## Adjustment of biaxial strain in the (001) plane to reach a chosen strain normal to the plane for Gd2SiGe (Amm2)

At which biaxial strain in the (001) plane the strain normal to the plane of Gd2SiGe (Amm2) reaches -0.3 %, within 0.1 %, is determined below by a series of PET-OMat-S calculations in UPET. The available runs are restricted to the settings -1.6, -0.8, +0.8 and +1.6 %.

At -0.8 %, the first run yields 0.3 %.

The last value was too high. Because a crystal that is stretched in a plane usually gets thinner across it, the search continued at +1.6 %, where the value is -0.6 %.

The last two results, joined by a straight line, reach the target at roughly +0.80 %. At +0.8 %, the nearest available setting, the result is -0.3 %.

The value is within the tolerance of the target, so the search stops here, after three runs in total.